### Finding a wanted mean nearest-neighbour distance among crystals of three elements

The aim is to find, among 11 crystals of three elements, one with a mean nearest-neighbour distance of 2.448 Å ± 0.030 Å. Candidates are calculated one by one with BEEF-vdW in VASP 6.6.1.

We already have the mean atomic mass for every candidate, as follows.

```
candidate          mean atomic mass (u)
VGaO4 (P2/c)                       30.8
HfSiS4 (I4_1/amd)                  55.8
Y3GaO (Pm-3m)                      70.5
NbSiC2 (P6_3mc)                    36.3
Pt2WMo5 (P-4m2)                   131.7
GaInP2 (P-4m2)                     61.6
BaCuGe3 (Fmm2)                     83.8
Mg3ZnSi2 (Pn-3m)                   32.4
HfPtSi (Pnma)                     133.9
Al3InP4 (Amm2)                     40.0
CdSiP2 (I-42d)                     50.6
```

Among crystals of three elements, earlier results link a higher mean atomic mass to a larger mean nearest-neighbour distance in most cases. We use this to choose.

The first candidate is VGaO4. Its mean nearest-neighbour distance comes out at 1.829 Å.

To bring the value up, a crystal with a higher mean atomic mass is chosen. This is Pt2WMo5 (131.7 u), which gives 2.581 Å.

This is too high. A crystal with a lower mean atomic mass is next: Y3GaO, with 70.5 u. It gives 2.553 Å.

The result exceeds the target. We move to HfSiS4, with a lower mean atomic mass of 55.8 u, and get 2.213 Å.

From a straight line through the last two points, the target lies near a mean atomic mass of 66.0 u. We take GaInP2, at 61.6 u, and get 2.456 Å.

That is within the tolerance, so this crystal is the one sought. The search took five runs.